The question is which of 8 elemental crystals comes within 0.4 ×10⁵ m/s of a Fermi velocity of 3.3 ×10⁵ m/s. Calculations with AM05 in Quantum ESPRESSO check one candidate at a time. Each candidate already has a calculated mean nearest-neighbour distance. The values are these:

```
candidate	structure	mean nearest-neighbour distance (Å)
Ru	fcc	2.659
Ni	I4/mmm	2.394
Pt	fcc	2.764
Fe	bcc	2.410
Au	bcc	2.805
Ta	bcc	2.839
Pt	bcc	2.697
Te	Pm-3m	3.156
```

Earlier results on elemental crystals guide the selection. Where the mean nearest-neighbour distance is larger, the Fermi velocity is mostly higher as well.

The search begins with Pt (fcc), whose Fermi velocity is 4.4 ×10⁵ m/s. That is too high, so the next candidate has a smaller mean nearest-neighbour distance: Pt (bcc), at 2.697 Å. It gives 6.9 ×10⁵ m/s. Against the rule of thumb, Pt (bcc) lands further from the target. The mean nearest-neighbour distance is clearly not the only factor. Since the value is too high, we choose Fe, whose mean nearest-neighbour distance is smaller at 2.410 Å. Its result is 4.1 ×10⁵ m/s. Since the value is too high, we choose Ni, whose mean nearest-neighbour distance is smaller at 2.394 Å. Its result is 3.1 ×10⁵ m/s. With 3.1 ×10⁵ m/s, Ni lies close enough to 3.3 ×10⁵ m/s. The search ends after four runs.